Tuning the Debye temperature of GaInN2 (R-3m) by biaxial strain in the (0001) plane

We search for the biaxial strain in the (0001) plane that brings the Debye temperature of GaInN2 (R-3m) to 527 K within 9 K, using PBEsol in Quantum ESPRESSO 7.5. Runs are available at -3, -2, -1 and 0 % and at no other setting.

The first run, at 0 %, gives 506 K. The opening run at the edge of the range returns a value below the target. That leaves settings on one side only, and −2 % comes next, with a result of 579 K.

A straight line through the two latest points meets the target near −0.6 %. At −1 %, the closest available setting, we obtain 550 K. Between −1 % and 0 %, two adjacent settings, the result passes through 527 K. Neither setting comes within the tolerance, and the search ends here. 0 % lies closest with 506 K. A straight line through both results meets the target at about −0.5 %.

All runs described so far appear below, listed in the order of execution.

```
strain (%),elastic Debye temperature (K)
0,506
-2,579
-1,550
```